WMo3Se5S3 (P3m1): reaching a target band gap by varying the biaxial strain in the (0001) plane

For WMo3Se5S3 (P3m1), the biaxial strain in the (0001) plane is changed until the band gap comes to 0.225 eV, within 0.005 eV. Method: PBEsol. Program: PySCF. Relaxation of the structures was done earlier, with PBE+D3(BJ). Runs are available only at -3.6, -2.4, -1.2 and 0 %.

Run 1 at 0 % gives 0.173 eV.

First run: extreme setting, value too low. Remaining settings lie on one side. Run at −1.2 % gives 0.196 eV.

A straight line through the last two runs reaches the target at about −2.7 %. The nearest setting available is −2.4 %. It gives 0.228 eV.

This is within the tolerance. The search ends.